How the biaxial strain in the (0001) plane sets the effective hole mass of Li2TaNbS6 (R3)

Suppose we need the effective hole mass of Li2TaNbS6 (R3) to be 0.747 mₑ, to within 0.009 mₑ. At which biaxial strain in the (0001) plane does that happen? Calculations with PBE in GPAW can tell us. In this tutorial, the only settings we can run are -2, -1, 0, +1 and +2 %.

As a first run, we take −2 %. This gives 0.617 mₑ. With the first run at the end of the range and its value too low, the settings on one side are all that is left. The run with 0 % gives 0.697 mₑ. Next, we draw a straight line through the last two points. It meets the target near +1.3 %, so we run at +1 %, the closest setting, and get 0.749 mₑ. This result is close enough to the target of 0.747 mₑ, and the search stops here after three runs.